Problem: find the strain along [110] under uniaxial stress for which the calculated minimum direct gap of KMgF3 (cubic perovskite) lies within 0.010 eV of 7.253 eV. Method: PBEsol, in VASP 6.6.1. Only the following settings are available for runs: -1.5, 0, +1.5 and +3 %.

A first calculation at 0 % yields 7.454 eV. The first value lies above the target. To learn which way to move, we add a run at −1.5 %, giving 7.470 eV. We moved away from the target, so the next run is at +3 %, on the opposite side. It gives 7.246 eV. The value falls within the tolerance, so no further runs are needed. In all, the search took three runs.